Which of 8 crystals of space group C2/m has a Young's modulus of 141.2 GPa, within 5.0 GPa? The Young's modulus is calculated with SevenNet-l3i5 in SevenNet 0.13.0, one candidate at a time.

From earlier calculations, the mean nearest-neighbour distance is available for every candidate. These values are tabulated below.

\begin{tabular}{lr}
\hline
candidate & mean nearest-neighbour distance (Å) \\
\hline
TaSbO5 & 1.95 \\
Pb2SeS & 3.04 \\
WMo3Si8 & 2.60 \\
MgAl4SnO8 & 1.91 \\
Lu3In2P5 & 2.75 \\
Au2PdPt12 & 2.80 \\
Ta8Ag2O21 & 2.00 \\
Zn2Al2GaInO8 & 1.97 \\
\hline
\end{tabular}

For crystals of space group C2/m, a larger mean nearest-neighbour distance has mostly been found together with a lower Young's modulus in earlier results. The next candidate was selected on this basis.

The search begins with Zn2Al2GaInO8, which gives 201.4 GPa.

Above target, hence a candidate with a larger mean nearest-neighbour distance: WMo3Si8 (mean nearest-neighbour distance 2.60 Å) gives 246.8 GPa.

Departure from the rule of thumb at WMo3Si8: the result moved away from the target. More than the mean nearest-neighbour distance is involved. The search is continued. Since the result is too high, Pb2SeS follows, its mean nearest-neighbour distance being larger at 3.04 Å. It gives 59.1 GPa.

A straight line through the last two results puts the target at a mean nearest-neighbour distance of about 2.85 Å. Of those left, Au2PdPt12 comes nearest (2.80 Å) and gives 143.7 GPa.

This crystal is the one sought, and the search ends here.